Screening crystals that contain tellurium for a target elastic constant C33

Calculations with PET-OMAD-S in UPET are used to identify which of 15 crystals that contain tellurium has an elastic constant C33 of 471.35 GPa, within 3.00 GPa. The candidates are treated one at a time. Earlier calculations provide the mean nearest-neighbour distance for each candidate, as given in the following table.

```
candidate	mean nearest-neighbour distance (Å)
Cd6TeSe2S3 (P31m)	2.57
Mg3TeS2 (P3m1)	2.50
Zn3CdTeS3 (P3m1)	2.39
Mg4TeSeS2 (R3m)	2.51
InAuTe2 (R3m)	2.75
B2Te5 (I4/m)	2.39
ZnHgTeSe (R3m)	2.59
Pb8TeSeS6 (R-3m)	2.98
In2CdTe4 (I-4)	2.81
Pb4Te2SeS (R3m)	2.92
Cd2HgTe2Se (P3m1)	2.73
AuGe2SbTe5 (P3m1)	2.91
MgTe (wurtzite)	2.79
MoTeO6 (P4/mmm)	1.91
GaAuTe2 (R-3m)	2.86
```

Earlier results for crystals that contain tellurium show that those with a larger mean nearest-neighbour distance mostly have a lower elastic constant C33. This guides the choice of candidates.

The first crystal calculated is GaAuTe2, with the result 96.89 GPa. Since the value is too low, a candidate with a smaller mean nearest-neighbour distance follows, namely MoTeO6 with 1.91 Å. The calculation gives 470.26 GPa. The target is reached with MoTeO6, whose calculated value is 470.26 GPa, after two runs.